### Setting the band gap of ScAl2BiO6 (I-42m) by varying the pressure

Calculations with PBE in CP2K are used to find the pressure at which the band gap of ScAl2BiO6 (I-42m) equals 2.40 eV within 0.01 eV. The available settings are 0, 2, 4 and 8 GPa. No other setting can be run.

Starting at 4 GPa, the result is 2.46 eV. Too high, but the direction is not yet clear from a single run. A second run at 8 GPa gives 2.51 eV. The last two runs, joined by a straight line, point to about -0.8 GPa. At 0 GPa, the nearest available setting, the result is 2.39 eV. Since the result is within the tolerance, the search ends.